Using LDA in GPAW 26.7.0, the transverse strain of MgO (rock salt) is calculated at several values of the strain along [001] under uniaxial stress until it comes to 0.45 %, within 0.05 %. Possible runs are restricted to the settings -2, -1, +1 and +2 %.

A first calculation at -1 % gives 0.23 %.

So far the result is too low. From physics we know that a crystal that is stretched in one direction usually shrinks across it. Following that, the next run is at -2 %, which gives 0.48 %.

That is close enough to the target 0.45 %, and the search ends after two runs.